The task is set for ZrS2 (P2_1/c). At which strain along [001] under uniaxial stress does its minimum direct gap come to 0.865 eV, within 0.005 eV? Calculations with PBEsol in SIESTA 5.4.2 are used to answer this. Available settings: -0.75, 0, +0.75 and +1.5 %. No other settings can be run.

At +0.75 %, a first value of 0.789 eV is obtained.

This is too low. From one run, the direction is not known. So a second run is made at 0 %. It gives 0.822 eV.

From a linear estimate, the target is expected near -0.98 %. So -0.75 % is used, as the closest setting. The result is 0.863 eV.

With this, the tolerance is met after three runs. No further runs are made.